Calculations with PBEsol in VASP determine the mean nearest-neighbour distance of 13 crystals of three elements, one at a time, until one comes to 2.50 Å, within 0.03 Å. Known values of the mean atomic mass for all candidates are given below.

| candidate | mean atomic mass (u) |
|---|---|
| Hg4SiS6 (Cc) | 93.0 |
| Ga2TeS2 (I4_1md) | 66.2 |
| K2IF (P4/mmm) | 56.0 |
| Al5As2P3 (R3m) | 37.8 |
| NbMoN2 (Pmma) | 54.2 |
| MgAl3B8 (Pmmm) | 16.0 |
| ZnCd2Te3 (Cmc2_1) | 112.2 |
| InAgAu2 (P3m1) | 154.2 |
| BaHfS3 (cubic perovskite) | 82.4 |
| InTlBi2 (P3m1) | 184.3 |
| CdAuSb (half-Heusler) | 143.7 |
| Sr3TeO2 (P-3m1) | 70.4 |
| Ti2TaC3 (Immm) | 52.1 |

Earlier data on crystals of three elements show that the mean nearest-neighbour distance is mostly larger where the mean atomic mass is higher. This holds for crystals of three elements and directs the search.

The search starts with NbMoN2, which gives 2.18 Å. The target lies above this value, so Hg4SiS6, at a higher mean atomic mass of 93.0 u, is calculated next: 2.34 Å. Linear estimation places the target at a mean atomic mass near 131.8 u. Among the candidates left, CdAuSb lies nearest, at 143.7 u, and its result is 2.84 Å. A straight line through the last two results puts the target at a mean atomic mass of about 109.2 u. ZnCd2Te3 comes nearest among those left, at 112.2 u, and gives 2.69 Å. Over four runs, no crystal with the wanted mean atomic mass was found. The rule guiding the search, together with the results, puts this value between 93.0 u and 112.2 u. None of the untried candidates lies in that interval. Hg4SiS6 came closest, at 2.34 Å.